Among 10 crystals that contain aluminium, the search looks for one whose Drude plasma energy comes to 4.632 eV, give or take 0.100 eV, calculating candidates one by one with PBEsol in Quantum ESPRESSO 7.5.

Earlier calculations already provide the Fermi velocity of each candidate, listed in the table below.

```
candidate     structure  mean Fermi velocity (×10⁵ m/s)
Al3Ni        Cu3Au type                           7.156
AlInP2             R-3m                           5.827
TaAl3            I4/mmm                           3.522
TiAlRu2         Heusler                           3.373
AlCuIrRu           P4mm                           2.754
TiAl2            I4/mmm                           4.474
AlPt           I4_1/amd                           9.930
AlCu3              Pmmm                          10.123
AlCuIr     half-Heusler                           4.958
TiAl2Mo          I4/mmm                           4.614
```

Earlier results for crystals that contain aluminium offer a useful guide: among them, a higher Fermi velocity mostly goes with a higher Drude plasma energy. That pattern shapes the choice of which candidate to try.

The first candidate is TaAl3, and its Drude plasma energy comes out at 2.000 eV. That is too low, so the next candidate should have a higher Fermi velocity: Al3Ni, with 7.156 ×10⁵ m/s. It gives 7.434 eV. A straight line through the last two results puts the target at a Fermi velocity of about 5.282 ×10⁵ m/s. Of the crystals left, AlCuIr comes closest with 4.958 ×10⁵ m/s, and it gives 4.587 eV. That is within the tolerance, so this crystal is the one the search was looking for, found after three runs.